The task is to find the biaxial strain in the (100) plane at which Ga2In3As5 (C2) has a mean nearest-neighbour distance of 2.5392 Å, within 0.0020 Å. For this, calculations are made with PET-OMat-S in UPET. Runs are restricted to a fixed set of settings, namely -1.2, 0, +1.2 and +2.4 %.

At 0 %, the first run gives 2.5510 Å. A value that is too high has been obtained. As stretching a crystal usually moves its atoms apart, the next run is made at −1.2 %. This run yields 2.5388 Å. The result is close enough to the target, 2.5392 Å, and no further runs are needed. In total, two runs were made. If the runs are interpolated, exactly 2.5392 Å would be reached at about −1.16 %.